## How the strain along [001] under uniaxial stress can be chosen to give Ti2Si3Ge (C222) a required volume per atom

The task is to find the strain along [001] under uniaxial stress at which Ti2Si3Ge (C222) has a volume per atom of 15.00 Å³, allowing a deviation of 0.02 Å³. To do so, we perform calculations with PBE in GPAW 26.7.0. The calculations can be carried out only at the following settings: -1.2, 0, +1.2 and +2.4 %.

To begin with, we try 0 %, and the result is 14.69 Å³.

The value so far is too low. We know that stretching a crystal usually gives it more volume, so the next setting to try is +2.4 %. It gives 14.99 Å³. This lies within the tolerance, and we stop the search at this point.